The question is which of 9 crystals of space group Cmmm that contain nitrogen reaches a density of 4.6 g/cm³, within 0.1 g/cm³. Candidates are calculated one after another using PBE in the unnamed plane-wave code. For guidance, the known mean atomic mass of all candidates:

```
candidate,mean atomic mass (u)
ScAl2N3,23
MgSi3N,25
PN,22
B5N,11
Ge2N,53
GaAl3N4,26
Nb3N,73
Zn2Si2N,40
GaIn3SbN,92
```

For crystals of space group Cmmm that contain nitrogen, earlier calculations found a higher density mostly where the mean atomic mass is higher. The next candidate is picked on that basis.

The search begins with Nb3N, whose density is 7.1 g/cm³. The value lies above the target. A lower mean atomic mass is called for, and Zn2Si2N, at 40 u, gives 4.3 g/cm³. A linear estimate from the last two results points to a mean atomic mass near 44 u. The closest remaining candidate is Ge2N, at 53 u, which gives 4.8 g/cm³. Ge2N gave the closest result, 4.8 g/cm³. By the rule guiding the search and the results so far, the wanted crystal needs its mean atomic mass between 40 u and 53 u. No untried candidate is in that window, so the search stops after three runs.